## Search among crystals of space group P-3m1 that contain carbon for a given density

The search covers 13 crystals of space group P-3m1 that contain carbon and looks for a density of 11.340 g/cm³ within 0.300 g/cm³. Each candidate is calculated in turn with PBE in VASP 6.6.1.

The mean atomic mass is available for all candidates beforehand:

| candidate | mean atomic mass (u) |
|---|---|
| Ta2NbC3 | 81.81 |
| HfAl4C4 | 37.16 |
| GaMo4P2C | 65.94 |
| Ta2WC3 | 96.96 |
| VMoC2 | 42.73 |
| ZrAl4C4 | 27.47 |
| V4Al2CO | 35.72 |
| Ta2VC3 | 74.81 |
| K2PtC2 | 59.46 |
| Hf4Al2CO | 99.49 |
| Ta3Mo3Si2C4 | 77.91 |
| ZrW2C3 | 82.49 |
| Hf3TaNb2C6 | 81.19 |

In earlier results on crystals of space group P-3m1 that contain carbon, mean atomic masses and densities mostly rise together, a higher mean atomic mass going with a higher density. The search relies on this. The search starts with GaMo4P2C, whose density comes out as 7.725 g/cm³. This is too low, so the next candidate has a higher mean atomic mass: Ta2WC3, with 96.96 u. It gives 14.666 g/cm³. The last two results give a linear estimate of about 82.10 u for the mean atomic mass, so Ta2NbC3, at 81.81 u, is next. It gives 12.083 g/cm³. Linear estimate: mean atomic mass of about 77.45 u. Nearest remaining candidate: Ta3Mo3Si2C4 (77.91 u), giving 10.343 g/cm³. Too low. A candidate with a higher mean atomic mass is next, Hf3TaNb2C6 (81.19 u), which gives 11.394 g/cm³. The crystal therefore meets the target 11.340 g/cm³, which completes the search.